Which of the crystals that contain copper has the Fermi velocity I want?

The aim is a crystal with a Fermi velocity of 10.41 ×10⁵ m/s, within 0.40 ×10⁵ m/s, chosen from 11 crystals that contain copper. Candidates are calculated one by one with PBE+D3(BJ) in CP2K.

For each candidate the mean nearest-neighbour distance is already available from earlier calculations. I list them here.

| candidate | structure | mean nearest-neighbour distance (Å) |
|---|---|---|
| Al3Cu | I4/mmm | 2.734 |
| CuSnO2 | Pm | 2.090 |
| CuCl2 | CdI2 type | 2.433 |
| CuAu | P4/mmm | 2.685 |
| In2Cu | CdI2 type | 2.713 |
| Cu2AsBr | P3m1 | 2.340 |
| Cu2PI | P3m1 | 2.310 |
| Cu2HN | R3m | 1.523 |
| CuTe | rock salt | 2.727 |
| Cu2AsCl | P3m1 | 2.274 |
| CuGePF | P4/mmm | 2.225 |

I rely on a pattern seen earlier for crystals that contain copper: those with a larger mean nearest-neighbour distance mostly show a higher Fermi velocity.

For Cu2HN, the first candidate, I find 2.06 ×10⁵ m/s. The result is too low. The next candidate should have a larger mean nearest-neighbour distance, so I take Cu2AsCl, with 2.274 Å, and obtain 6.06 ×10⁵ m/s. The value falls short, so I look for a larger mean nearest-neighbour distance and pick CuAu, at 2.685 Å. Its result is 10.53 ×10⁵ m/s. That meets the target 10.41 ×10⁵ m/s within the tolerance, so the search ends with this crystal.